**Finding the strain along [001] under uniaxial stress that gives TaP (I4_1md) a chosen volume per atom**

The goal is the strain along [001] under uniaxial stress at which TaP (I4_1md) has a volume per atom of 15.68 Å³, to within 0.02 Å³. Each run uses HSE06 in the unnamed plane-wave code. The available settings are -2, -1, 0, +1 and +2 %. No others can be computed.

Start at 0 %. This gives 15.59 Å³. So far the result is too low. We know that stretching a crystal usually gives it more volume. That points to +2 %, which gives 15.75 Å³. A straight line through the last two results points to +1.1 %. The nearest setting we can use is +1 %. It gives 15.67 Å³. Close enough to the target of 15.68 Å³. The search ends after three runs.

Here are all the runs, in the order they were done.

| strain (%) | volume per atom (Å³) |
|---|---|
| 0 | 15.59 |
| 2 | 15.75 |
| 1 | 15.67 |